# Biaxial strain in the (11-20) plane required for a given volume per atom of CdSe (wurtzite)

For CdSe (wurtzite), the biaxial strain in the (11-20) plane was sought at which the volume per atom equals 29.61 Å³ to within 0.02 Å³, using UPET with PET-OMat-S. Runs can be carried out at -1.5, -1, -0.5 and 0 % and at no other settings.

The first setting tested was -1.5 %, giving 29.46 Å³. It is known that stretching a crystal usually gives it more volume. Because the current value is too low, -0.5 % was chosen next, and it yielded 29.75 Å³. Joining the last two results by a straight line puts the target at roughly -0.98 %. At -1 %, the nearest available setting, the result was 29.60 Å³. This lies within the tolerance, and the search was completed.

For reference, the runs described above are tabulated below in order of execution.

| strain (%) | volume per atom (Å³) |
|---|---|
| -1.5 | 29.46 |
| -0.5 | 29.75 |
| -1 | 29.60 |